**Mercury-doped crystals: selection by substitution energy**

The aim is to find, among 12 mercury-doped crystals, one with a substitution energy of 2.132 eV to within 0.100 eV. Candidates are calculated one after another using PBEsol in GPAW.

Each candidate's distance to the site's neighbours, from earlier calculations, appears in the table below.

| candidate | crystal structure | defect | mean distance to neighbours (Å) |
|---|---|---|---|
| Li2AlInSe4 | I-4 | Hg-doped, cell of 32 atoms | 2.638 |
| Cu2ZnSnSe4 | I-42m | Hg-doped, cell of 32 atoms | 2.638 |
| GaIn3S6 | R3 | Hg-doped, cell of 30 atoms | 2.700 |
| AlSb | Pa-3 | Hg-doped, cell of 32 atoms | 2.804 |
| AlGa2In2As5 | R3m | Hg-doped, cell of 30 atoms | 2.577 |
| InSb | zinc blende | Hg-doped, cell of 32 atoms | 2.776 |
| AlInAsP | R3m | Hg-doped, cell of 28 atoms | 2.545 |
| AlB2 | P6/mmm | Hg-doped, cell of 24 atoms | 2.516 |
| Ga2TeS2 | I4_1md | Hg-doped, cell of 30 atoms | 2.631 |
| KGa3 | F222 | Hg-doped, cell of 24 atoms | 2.779 |
| TiNbAlC | P-6m2 | Hg-doped, cell of 32 atoms | 2.978 |
| Ga3AgAs2Se2 | P-4m2 | Hg-doped, cell of 32 atoms | 2.668 |

Guided by earlier results for mercury-doped crystals, in which a larger distance to the site's neighbours mostly came with a lower substitution energy, the search picks its candidates accordingly. Calculation begins with Hg-doped AlB2, which gives 3.692 eV. A larger distance to the site's neighbours is needed after this high result, and Hg-doped GaIn3S6, at 2.700 Å, is calculated next, giving 2.151 eV. With this value inside the tolerance, the search is complete after two runs.